I was looking for one among 9 crystals that contain zirconium with a formation energy of −3.2042 eV/atom, to within 0.1000 eV/atom. Each candidate was calculated in turn in SevenNet using SevenNet-0. The table below lists the volume per atom of each candidate, taken from earlier calculations.

\begin{tabular}{lr}
\hline
candidate & volume per atom (Å³) \\
\hline
ZrHfO4 (Pban) & 11.5 \\
ZrHf2SiC4 (P3m1) & 14.4 \\
ZrTaSi2Ge2 (C2) & 16.4 \\
Zr2TiO6 (P-3m1) & 10.7 \\
ZrTi2GeO8 (P-1) & 11.1 \\
Zr2HfTiO8 (C222) & 14.0 \\
SrZrSnPbO6 (F-43m) & 14.4 \\
Zr3Mo3Bi2 (R32) & 20.7 \\
Zr3O (R32) & 18.3 \\
\hline
\end{tabular}

In earlier results for crystals that contain zirconium, the formation energy was mostly higher when the volume per atom was larger, which I used to pick the next candidate.

I started with ZrTi2GeO8, which gave −2.7377 eV/atom.

That was too high, so I took a crystal with a smaller volume per atom next: Zr2TiO6, with a volume per atom of 10.7 Å³. It gave −3.1488 eV/atom.

Since that was close enough to −3.2042 eV/atom, this crystal was the one sought.